Using PBEsol in VASP, I went through 9 crystals that contain magnesium one at a time to find one with a formation energy of −0.84 eV/atom, allowing 0.07 eV/atom.

Values of mean nearest-neighbour distance for all candidates were available from earlier calculations, as follows:

```json
[
  {"candidate": "Mg2TeS", "structure": "Pmn2_1", "mean nearest-neighbour distance (Å)": 2.53},
  {"candidate": "BaMg2Pb", "structure": "P4/mmm", "mean nearest-neighbour distance (Å)": 3.31},
  {"candidate": "NaMg2AlSe4", "structure": "I-42m", "mean nearest-neighbour distance (Å)": 2.49},
  {"candidate": "MgHgSe2", "structure": "P-4m2", "mean nearest-neighbour distance (Å)": 2.59},
  {"candidate": "MgZnCdO3", "structure": "P1", "mean nearest-neighbour distance (Å)": 2.01},
  {"candidate": "LuYMgO4", "structure": "I4mm", "mean nearest-neighbour distance (Å)": 2.00},
  {"candidate": "MgHfZnSnO6", "structure": "R3", "mean nearest-neighbour distance (Å)": 2.01},
  {"candidate": "MgSeO", "structure": "R3m", "mean nearest-neighbour distance (Å)": 2.12},
  {"candidate": "MgGa2O4", "structure": "R3m", "mean nearest-neighbour distance (Å)": 1.94}
]
```

Earlier results for crystals that contain magnesium showed that those with a larger mean nearest-neighbour distance mostly had a higher formation energy, so I used that to guide the choice.

The first candidate was NaMg2AlSe4, and its formation energy came out as −1.09 eV/atom.

That was too low, so I took a crystal with a larger mean nearest-neighbour distance next: MgHgSe2, with a mean nearest-neighbour distance of 2.59 Å. It gave −0.70 eV/atom.

From a linear estimate based on the last two results, the target corresponded to a mean nearest-neighbour distance of roughly 2.55 Å. The closest remaining candidate was Mg2TeS, at 2.53 Å, which gave −1.08 eV/atom.

After three runs, I stopped the search with nothing found. The target was −0.84 eV/atom. The results and the search rule put the wanted mean nearest-neighbour distance between 2.53 Å and 2.59 Å, and no candidate left untried had a mean nearest-neighbour distance there. The nearest we got was MgHgSe2, with −0.70 eV/atom.